Search among crystals of space group P2/m for a target mean nearest-neighbour distance

Task: find which of 12 crystals of space group P2/m has a mean nearest-neighbour distance of 2.4534 Å, within 0.0300 Å. The mean nearest-neighbour distance is calculated for one candidate at a time with r2SCAN in the unnamed code.

Candidates and their known mean atomic masses:

| candidate | mean atomic mass (u) |
|---|---|
| TiTaMo2 | 105.2 |
| Ti3TaO8 | 37.7 |
| Ti4Si3Ge | 43.5 |
| ZrHfMo2N4 | 64.7 |
| Sc4Ga3InN8 | 38.5 |
| SiGe3 | 61.5 |
| Sc4Al3InN8 | 30.5 |
| SrEuO2 | 67.9 |
| Al2CuAg | 56.3 |
| Nb2O5 | 38.0 |
| La4N3F3 | 65.5 |
| NaLaZrTiO6 | 39.7 |

Earlier results for crystals of space group P2/m show that those with a higher mean atomic mass mostly have a larger mean nearest-neighbour distance. This guides the choice of candidates.

1. ZrHfMo2N4 is calculated first and gives 2.2154 Å.
2. Too low. Moving to a higher mean atomic mass, La4N3F3 (65.5 u) is calculated and yields 2.4335 Å.

This is the crystal that was looked for, and the search ends.